Find the biaxial strain in the (0001) plane at which Al2GaAs3 (P3m1) has a density of 4.14 g/cm³, within 0.02 g/cm³. The runs use PET-MAD-S 1.6+D3(BJ) in UPET 0.3.1. We may compute the crystal at -2.4, -1.2, 0, +1.2 and +2.4 % and at no other setting.

The first run, at -2.4 %, gives 4.44 g/cm³. With the value too high and given that stretching a crystal usually lowers its density, the search moves to 0 %. Result: 4.28 g/cm³. Drawing a straight line through the last two points puts the target near +2.1 %. We run the nearest setting, +2.4 %, and get 4.13 g/cm³. This lies within the tolerance, so the search ends after three runs.